We look for the strain along [111] under uniaxial stress that brings the volume per atom of Cs2SeBr6 (Fm-3m) to 35.6 Å³, within 0.1 Å³, using MACE-MPA-0+D3(BJ) calculations in MACE. Only the settings -2.4, -1.2, 0, +1.2 and +2.4 % are available for calculation.

The search opens at 0 % with a result of 35.0 Å³. The value so far is too low. Since stretching a crystal usually gives it more volume, the next run moves to +1.2 %, which gives 35.3 Å³. A straight line through the last two runs reaches the target at about +2.4 %. The nearest available setting is +2.4 %, and it gives 35.5 Å³. The value falls inside the tolerance around the target, which ends the search after three runs.